# Biaxial strain in the (001) plane needed for a target strain normal to the plane of Hf2SiSnO8 (I-4m2)

Aim: find the biaxial strain in the (001) plane at which the strain normal to the plane of Hf2SiSnO8 (I-4m2) reaches 2.27 %, within 0.20 %. Calculations with LAK in VASP answer this. Only the settings -3, -1.5, +1.5 and +3 % can be computed.

The first run, at +1.5 %, gives −0.95 %. The value so far is too low. Since a crystal that is stretched in a plane usually gets thinner across it, the next setting is −3 %. It gives 2.19 %. This lies within the tolerance. The search is complete after two runs.